### Finding the biaxial strain in the (001) plane that gives TiNbSiGe (Pmm2) a wanted volume per atom

Here we search for the biaxial strain in the (001) plane that gives TiNbSiGe (Pmm2) a volume per atom of 16.489 Å³, within 0.040 Å³, using PBE in CP2K. The choice is limited to -2, -1, 0, +1 and +2 %, the only settings at which runs can be made.

We start at 0 % and get 16.140 Å³. The current value is too low. Since stretching a crystal usually gives it more volume, we choose +1 %, and the result is 16.326 Å³. A straight line through the last two runs reaches the target at about +1.9 %. The nearest available setting is +2 %, which gives 16.504 Å³. The result is within the tolerance, so no more runs are needed. The search took three runs.

The table below lists all runs described above, in the order in which they were made.

| strain (%) | volume per atom (Å³) |
|---|---|
| 0 | 16.140 |
| 1 | 16.326 |
| 2 | 16.504 |